Picking one of the films that contain nitrogen by its ionisation energy

Among 11 films that contain nitrogen, which one comes to an ionisation energy of 6.813 eV, within 0.100 eV? To find out, r2SCAN calculations are run in GPAW 26.7.0, one crystal at a time. Earlier calculations give the following values of band gap for the candidates.

| candidate | crystal structure | film | band gap (eV) |
|---|---|---|---|
| AlIn2P2N(11-20) | P3m1 | 7.7 Å | 1.18 |
| Si2SnN4(010) | P2_1/m | 6.1 Å | 0.98 |
| InAlN2(100) | Pna2_1 | 8.6 Å | 1.34 |
| NaNO2(110) | Imm2 | 9.1 Å | 2.88 |
| Ge2N2O(110) | Cmc2_1 | 4.9 Å | 2.43 |
| NbN(110) | I4_1md | 5.1 Å | 0.26 |
| B3P2N(100) | Imm2 | 9.0 Å | 1.37 |
| Hf2N2O(101) | I4/mmm | 3.7 Å | 3.42 |
| In3AsPN(010) | Cm | 8.1 Å | 1.08 |
| Sc2InN3(10-10) | P-3m1 | 11.1 Å | 0.44 |
| Si2N2O(010) | Cmc2_1 | 8.3 Å | 3.61 |

In previous results for films that contain nitrogen, the ionisation energy is mostly higher when the band gap is larger. That trend guides which candidate to try.

1. First calculated: In3AsPN(010), giving 5.325 eV.
2. The result is too low. We move to a crystal with a larger band gap, Ge2N2O(110) (2.43 eV), which gives 6.841 eV.

That matches the target 6.813 eV within the tolerance, and the search ends after two runs.